**Solving for the share of Ta replaced by Nb at which TaB2 (P6/mmm) reaches a target Debye temperature**

The target is a Debye temperature of 660.89 K for TaB2 (P6/mmm), within 10.00 K. The setting to vary is the share of Ta replaced by Nb. Each run uses PBEsol in VASP. The available settings are 0, 33.3, 66.7 and 100 %. No others can be used.

The search begins at 66.7 %. This gives 796.32 K. This is too high. One run does not show which way to go. A second run at 33.3 % gives 722.12 K.

A linear estimate puts the target at about 6 %. The closest setting we can use is 0 %. This yields 661.33 K. This is within the tolerance. The search ends.